For ScTi3N4 (Cmmm), the task is to tune the share of N replaced by C until the lattice parameter a is 6.103 Å to within 0.002 Å. The calculations were done with PET-OMat-S in UPET. We can only run at 0, 6.25, 12.5 and 25 %, which means the closest match among those is the best we can report.

First run: 12.5 %, giving 6.120 Å. That's too high, and from one run there's no telling which way to go, so the second run is at 6.25 %. It gives 6.113 Å. That was a step in the right direction but too small. At 0 %, further on, the result is 6.104 Å. This one is inside the tolerance, which ends the search.